The aim here is to find which of 14 crystals of space group Amm2 has a maximum zone-centre phonon frequency without LO shift of 281.9 cm⁻¹ within 30.0 cm⁻¹, calculating the maximum zone-centre phonon frequency without LO shift with PET-MAD-S 1.6 in UPET for one candidate at a time. The table below lists the mean nearest-neighbour distance of each candidate, as known from earlier calculations.

| candidate | mean nearest-neighbour distance (Å) |
|---|---|
| Ta2VCN2 | 2.0055 |
| Al4SbAs3 | 2.4909 |
| Al4As3P | 2.4207 |
| Ta2NbBiO10 | 1.8928 |
| Ta2NbAsO10 | 1.8104 |
| Ta2NbSbO10 | 1.8718 |
| Ge7Pb | 2.5055 |
| Ge7C | 2.2393 |
| MgHg3S4 | 2.5138 |
| Ti3VSi8 | 2.4627 |
| In5PS4Cl2 | 2.5672 |
| TiVWN3 | 2.1141 |
| Al4Ag3 | 2.7041 |
| ZrTi7N4 | 2.0686 |

Among crystals of space group Amm2, a larger mean nearest-neighbour distance has mostly gone along with a lower maximum zone-centre phonon frequency without LO shift in earlier results, which served as a guide in this search. The first candidate is TiVWN3, whose maximum zone-centre phonon frequency without LO shift comes out as 631.1 cm⁻¹. To bring the value down, the search moves to a larger mean nearest-neighbour distance and takes Ge7Pb (2.5055 Å), which gives 269.9 cm⁻¹. That matches 281.9 cm⁻¹ within the tolerance, so this crystal is the one being looked for.